Biaxial strain in the (001) plane needed to reach a target volume per atom in Y3BePS4 (P-43m)

We look for the biaxial strain in the (001) plane at which the volume per atom of Y3BePS4 (P-43m) equals 22.06 Å³, allowing a tolerance of 0.06 Å³. The answer comes from calculations with PBE in GPAW 26.7.0. The runs were limited to -4.5, -3, -1.5 and 0 %, and any answer has to be chosen from among these settings.

Run one is made at 0 %. It gives 22.50 Å³. Because stretching a crystal usually gives it more volume, a result that is too high tells us which side to search on. The next run uses −1.5 % and gives 22.21 Å³. Since the last step helped but fell short, we move further, to −3 %, where the value is 21.93 Å³. Here the target falls in a gap. The results for the neighbouring settings −3 % and −1.5 % lie on either side of 22.06 Å³, and neither is within the tolerance. The nearest is −3 %, which gives 21.93 Å³. A linear estimate between the two places the target at roughly −2.3 %.